## Setting the lattice parameter a of NaAgB2Se4 (I422) by variation of pressure

Target: lattice parameter a of NaAgB2Se4 (I422) equal to 6.88 Å, within 0.02 Å. The pressure needed is found from PET-OMAD-S calculations in UPET 0.3.1. Runs are possible only at the following settings: 0, 2, 4 and 8 GPa.

A first run at 0 GPa gives 7.22 Å.
The value so far is too high. Since pressure usually shortens the lattice parameters, the next setting was taken on the side this indicates: 4 GPa, which gave 7.01 Å.
A straight line through the last two runs reaches the target at about 6.5 GPa. The nearest available setting, 8 GPa, gives 6.87 Å.
This falls within the tolerance, so no further settings were tried.